Finding a target effective electron mass among crystals that contain arsenic

Calculations with PBEsol in the unnamed code are used to identify which of 13 crystals that contain arsenic has an effective electron mass of 0.17 mₑ, to within 0.02 mₑ. They are done one candidate at a time.

Values of the minimum direct gap from earlier calculations are available for all candidates and are listed below.

<table>
<tr><th>candidate</th><th>structure</th><th>minimum direct gap (eV)</th></tr>
<tr><td>SrAgAs</td><td>P4_2/mmc</td><td>0.7</td></tr>
<tr><td>Al2InAs2P</td><td>I-4m2</td><td>1.2</td></tr>
<tr><td>Ga5As2P3</td><td>Imm2</td><td>1.1</td></tr>
<tr><td>AlGa4InAs6</td><td>R3</td><td>0.3</td></tr>
<tr><td>Al4SbAs2P</td><td>R3m</td><td>0.7</td></tr>
<tr><td>Ga2BSbAs2</td><td>P3m1</td><td>0.7</td></tr>
<tr><td>MgGeAsN</td><td>P3m1</td><td>1.0</td></tr>
<tr><td>BaBiAsO6</td><td>P312</td><td>1.8</td></tr>
<tr><td>In7AsP6</td><td>Cm</td><td>0.4</td></tr>
<tr><td>SrCaAsI</td><td>Pmm2</td><td>1.0</td></tr>
<tr><td>AlAs</td><td>zinc blende</td><td>1.9</td></tr>
<tr><td>Li2BiAsO6</td><td>R3</td><td>1.8</td></tr>
<tr><td>Al6Sb3AsP2</td><td>Pmm2</td><td>0.8</td></tr>
</table>

Since earlier results for crystals that contain arsenic show that a larger minimum direct gap mostly comes with a larger effective electron mass, the candidates are chosen with this in mind. The calculation for BaBiAsO6, the first candidate, yields 0.47 mₑ. Since the value lies above the target, SrAgAs follows, with its smaller minimum direct gap of 0.7 eV. It yields 0.16 mₑ. This agrees with the target of 0.17 mₑ within the tolerance, which identifies the crystal sought after two runs.